I wanted the pressure at which H5C9Cl (P-1) has a minimum direct gap of 2.22 eV, to within 0.03 eV. To find it, I ran DD-PBE0 in VASP. Structure relaxation was done earlier with r2SCAN+D3(BJ), and I kept those structures here. I have 0, 2, 4 and 6 GPa to choose from when setting up runs, and nothing in between.

The first run, at 4 GPa, gives 2.01 eV. Since the result is too low and I could not yet tell which way to move, I tried 6 GPa: 1.86 eV. From a linear estimate over the last two runs, the target should be near 1.2 GPa. The nearest setting I can use is 2 GPa: 2.22 eV. The target of 2.22 eV is met within the tolerance, and the search stops.